For InP (zinc blende), we search for the thickness of a film with (110) faces at which the band gap equals 1.011 eV within 0.050 eV. All runs use PBE in VASP. The set of possible settings consists of 4.2, 8.4, 12.6 and 16.9 Å and nothing in between.

The search begins at 16.9 Å, which gives 0.884 eV.
Since the first run sits at the end of the range and falls short, the next step goes the only way left. We try 8.4 Å and obtain 1.219 eV.
Between 8.4 Å and 16.9 Å the value crosses the target, so we pick 12.6 Å. The result is 1.003 eV.
This matches the target 1.011 eV within the tolerance, so no further run is needed. The search uses three runs.